For CdTe (zinc blende), which biaxial strain in the (001) plane gives a volume per atom of 33.736 Å³? Within 0.040 Å³ is close enough. Calculations with PBEsol in VASP will tell. Runs are only possible at -2, -1, 0, +1 and +2 %.

A first calculation at −1 % gives 33.992 Å³.

The result so far is too high. Physics gives a guide here: stretching a crystal usually gives it more volume. Following it, we choose −2 % and obtain 33.741 Å³. That lies within the tolerance. The search is complete after two runs.